Runs with r2SCAN in VASP were carried out on Hf2TlC (P6_3/mmc) to find the strain along [0001] under uniaxial stress that gives a mean nearest-neighbour distance of 2.4755 Å, within 0.0020 Å. Only the settings -3, -1.5, 0, +1.5 and +3 % are available for the runs.

A first run was made at 0 %, giving 2.4848 Å.

Because stretching a crystal usually moves its atoms apart, a value that is too high indicates on which side the next setting should lie. The run is therefore made with −1.5 %. It gives 2.4763 Å.

The value is accepted, since it falls within the tolerance of the target. The search ends after two runs.